Using rSCAN in VASP 6.6.1, candidates among 11 crystals with the rutile structure are calculated one by one until one has a lattice parameter a within 0.0400 Å of 4.8229 Å.

Already available for every candidate is its mean atomic mass:

| candidate | mean atomic mass (u) |
|---|---|
| HfO2 | 70.2 |
| IrO2 | 74.7 |
| IrSe2 | 116.7 |
| TiO2 | 26.6 |
| ZnF2 | 34.5 |
| GeO2 | 34.9 |
| SiO2 | 20.0 |
| MgF2 | 20.8 |
| IrS2 | 85.4 |
| ZrO2 | 41.1 |
| SnO2 | 50.2 |

Guide for the choice: in earlier results for crystals with the rutile structure, the lattice parameter a is mostly larger where the mean atomic mass is higher.

1. First comes ZnF2. Its lattice parameter a is 4.6957 Å.
2. Too low. Next is ZrO2, chosen for its higher mean atomic mass of 41.1 u, and it gives 4.8611 Å.

The calculation for ZrO2 gives 4.8611 Å, which meets the target. In total, two runs were made.